At which share of Ni replaced by Cu does the lattice parameter c of NiS (NiAs type) reach 5.076 Å, within 0.001 Å? Calculations with PBEsol in VASP 6.6.1 are used to find out. Results can be obtained at 0, 5.56, 8.33 and 16.67 %, but not at intermediate settings.

The first run, at 8.33 %, gives 5.081 Å. Since the value is too high and one run cannot indicate the direction, 0 % is tried next and gives 5.076 Å. The target was 5.076 Å. This result is within the tolerance, so no further run is needed.